Finding the strain along [0001] under uniaxial stress that gives Ta2CN (P-6m2) a target mean nearest-neighbour distance

Calculations with PBE in VASP 6.6.1 are used to find out at which strain along [0001] under uniaxial stress the mean nearest-neighbour distance of Ta2CN (P-6m2) equals 2.2573 Å, to within 0.0010 Å. No run can be made at settings other than -1.2, 0, +1.2 and +2.4 %.

Starting at 0 %, the calculation returns 2.2485 Å.

A result that is too low can be corrected with a known relation, namely that stretching a crystal usually moves its atoms apart. Following it, the search continues at +1.2 %, which gives 2.2567 Å. With this result inside the tolerance, the workflow stops, having used two runs in total.